The longitudinal speed of sound of crystals that contain molybdenum compared with a target value

Among 15 crystals that contain molybdenum, the question is which has a longitudinal speed of sound of 5.6 km/s, within 0.1 km/s. To answer it, candidates are calculated in turn with PET-OMat-S in UPET.

Previous calculations provide the volume per atom of each candidate. They are listed in the table below.

```
candidate            volume per atom (Å³)
Nb2Ru9Mo (P4/mmm)                   14.65
TiCo2MoSi2 (Pmc2_1)                 12.76
TiNb2MoN4 (P3m1)                    10.52
Co3Mo (Cu3Au type)                  11.48
CrW2MoN4 (Cm)                        9.70
Ta4WMo3N8 (C2/m)                    10.48
W3MoN4 (P-6m2)                      10.31
Al5CuWMo (P4/mmm)                   14.78
Hf2TiMo (Heusler)                   18.98
TiCo8Mo3 (P3m1)                     12.07
TaNbCrMoC2 (P3m1)                   12.68
Ba2TiMoO6 (Fm-3m)                   13.63
Ti2GaMo (P4/mmm)                    15.93
ZrWMo2Si4 (Pmm2)                    15.89
TaMo3N4 (R-3m)                      10.37
```

For crystals that contain molybdenum, previous results suggest a simple guide: where the volume per atom is larger, the longitudinal speed of sound is mostly lower. The candidates are picked with this in mind.

1. The first candidate is TiCo2MoSi2, with a longitudinal speed of sound of 7.2 km/s.
2. Since the result lies above the target, we turn to a crystal with a larger volume per atom. This is Ti2GaMo, at 15.93 Å³, and it gives 5.6 km/s.

That is within the tolerance of the target, and this crystal is the one we wanted.